# Finding the biaxial strain in the (001) plane that gives AlNi (CsCl type) a chosen volume per atom

The question now is at which biaxial strain in the (001) plane the volume per atom of AlNi (CsCl type) reaches 11.83 Å³, to within 0.02 Å³. I answer it with PBEsol calculations in the unnamed code. The runs I have available cover -1.5, -0.75, 0, +0.75 and +1.5 % and nothing in between.

My first calculation is at +0.75 %. It gives 11.80 Å³.

The current result is too low. I use the fact that stretching a crystal usually gives it more volume, so +1.5 % is the natural next step. It gives 11.88 Å³. Between +0.75 % and +1.5 % there is no further setting to try, and the target 11.83 Å³ lies between their results. Neither result is within the tolerance. I take +0.75 % as the closest, giving 11.80 Å³, and estimate by a straight line that +1.03 % would hit the target.